### The ionisation energy of films that contain tin: finding a suitable crystal

In this exercise, the ionisation energy of 10 films that contain tin is calculated candidate by candidate with PBEsol in GPAW, until one is found at 4.548 eV within 0.090 eV. We begin from the values of band gap found in earlier calculations, which are given for each candidate in the table.

```
candidate         crystal structure    film  band gap (eV)
Sn3PbO8(100)                   Cmmm  10.2 Å            0.6
Ge3SnTe2Se2(010)                 Cm   8.2 Å            0.6
CdSnP2(11-20)                  P3m1   4.2 Å            1.5
Ge2SnSe2S(11-20)               P3m1   5.9 Å            0.4
GeSnSeS(110)                 Pmc2_1  14.6 Å            0.7
Rb2SnCl6(111)                 Fm-3m  17.5 Å            2.6
Ca2SnO4(010)                   Pbam   9.7 Å            2.7
Ge2SnTe3(010)                    Cm   8.5 Å            0.5
Sn3Te2Se(010)                  C2/m  13.1 Å            0.3
CdSnAs2(110)                  I-42d   8.7 Å            0.6
```

Earlier results for films that contain tin show that those with a larger band gap mostly have a higher ionisation energy as well. This guides the choice of the next candidate.

1. We begin with CdSnAs2(110), for which the calculation gives 4.939 eV.
2. Since the value is too high, the next candidate should have a smaller band gap. We choose Sn3Te2Se(010) (0.3 eV), which gives 4.423 eV.
3. Joining the last two results by a straight line, we expect the target at a band gap of roughly 0.4 eV. Among the candidates left, Ge2SnSe2S(11-20) (0.4 eV) is nearest, and its result is 4.590 eV.

This meets the requirement, and the search is complete after three runs.